# Screening crystals that contain tellurium by effective hole mass

This entry searches 15 crystals that contain tellurium for one whose effective hole mass is 0.25 mₑ to within 0.03 mₑ. Candidates are calculated one after another with PBEsol, using VASP 6.6.1. Earlier calculations give the band gap of each candidate, as listed in the table below.

<table>
<tr><th>candidate</th><th>band gap (eV)</th></tr>
<tr><td>MgZnBeTe3 (P3m1)</td><td>1.8</td></tr>
<tr><td>Al7Te10 (R32)</td><td>1.4</td></tr>
<tr><td>Mg6Te4SeS (C2/m)</td><td>0.4</td></tr>
<tr><td>ZnGaInTe4 (I-4)</td><td>0.9</td></tr>
<tr><td>MgZn3Te2Se2 (P3m1)</td><td>0.4</td></tr>
<tr><td>Zn3TeN4 (Pmn2_1)</td><td>0.4</td></tr>
<tr><td>Ga2CdTe4 (I-4)</td><td>1.1</td></tr>
<tr><td>ZnCd2HgTe4 (Pm)</td><td>0.3</td></tr>
<tr><td>Mg2Zn2Cd4Te5Se3 (Pm)</td><td>0.7</td></tr>
<tr><td>Ba2CdHgTe4 (Pmn2_1)</td><td>0.9</td></tr>
<tr><td>CuTeCN (R3m)</td><td>1.4</td></tr>
<tr><td>RbLuTe2 (I4/mcm)</td><td>1.6</td></tr>
<tr><td>Na5Li3Te4 (P-43m)</td><td>2.3</td></tr>
<tr><td>Be5CdTe6 (P31m)</td><td>1.9</td></tr>
<tr><td>Zn2CdHgTe4 (P-42m)</td><td>0.4</td></tr>
</table>

Earlier results for crystals that contain tellurium show that those with a larger band gap mostly have a larger effective hole mass, and this guides the choice of candidates. The crystal Zn3TeN4 comes first, and its effective hole mass turns out to be 0.20 mₑ. To bring the result up, a crystal with a larger band gap is needed, and Mg2Zn2Cd4Te5Se3, with a band gap of 0.7 eV, gives 0.23 mₑ. This result lies within the tolerance, and the crystal is the one sought.